# Tuning the in-plane stress of NbCr2WN2 (P4/nmm) through the biaxial strain in the (100) plane

The target is an in-plane stress of -4.27 GPa for NbCr2WN2 (P4/nmm). A deviation of up to 0.80 GPa is acceptable. We change the biaxial strain in the (100) plane and calculate with PBEsol in SIESTA. Only the following settings can be chosen for a run: -1.5, -0.75, +0.75 and +1.5 %.

We begin at +1.5 %. The first run gives 7.95 GPa. The current value is too high. Here the physics helps, since more stretching needs more tensile stress. The next setting is therefore +0.75 %. It gives 4.03 GPa. Let us use a straight line through the last two results. It suggests about -0.84 %. The closest setting we can run is -0.75 %. The result there is -4.37 GPa. The result is close enough to the target of -4.27 GPa. We can stop the search now.